We search for the thickness of a film with (11-20) faces at which the ionisation energy of AlGaSbP (P3m1) equals 5.1 eV within 0.1 eV, using PBEsol in VASP. Runs can only be done at 4.1, 8.2, 12.3 and 16.4 Å. Nothing in between is available.

The first run, at 16.4 Å, gives 4.6 eV.

Run 1 was at an end of the available range. The value was too low. The search continues on the one remaining side. Setting 12.3 Å gives 4.7 eV.

Not far enough yet, so the search moves on to 8.2 Å, which gives 5.1 eV.

The search ends at 8.2 Å, where the value of 5.1 eV meets the target of 5.1 eV.